Selection among crystals that contain lithium by effective hole mass

A crystal with an effective hole mass of 1.78 mₑ within 0.10 mₑ is sought among 11 crystals that contain lithium. The calculations, performed one candidate at a time, employ PBE in SIESTA. Structural relaxation preceded the present calculations and was carried out with PBEsol. Previously calculated values of the band gap are available for all candidates and are reported in the table that follows.

\begin{tabular}{lr}
\hline
candidate & band gap (eV) \\
\hline
NaLiB2H8 (Amm2) & 6.62 \\
RbLiTaNbO6 (R3m) & 2.52 \\
LiHgPO4 (Pnma) & 1.89 \\
NaLiNb2O6 (R3) & 3.06 \\
Li2S3 (Cmc2\_1) & 1.47 \\
LiHf2SbO6 (I-42m) & 1.79 \\
NaLiB2Br8 (Amm2) & 4.65 \\
LiNbO3 (R-3c) & 2.47 \\
LiLa4AuO8 (Cmmm) & 1.69 \\
LiScSe2 (P-6m2) & 0.66 \\
LiScS2 (P-6m2) & 0.95 \\
\hline
\end{tabular}

Among crystals that contain lithium, previous calculations indicate that a larger band gap generally accompanies a larger effective hole mass, and the selection is made accordingly.

For the first candidate, Li2S3, the calculation yields 1.16 mₑ. The value lies below the target. The next candidate, LiNbO3, has a larger band gap of 2.47 eV and gives 1.84 mₑ. Accordingly, this is the crystal in question, and the search ends here.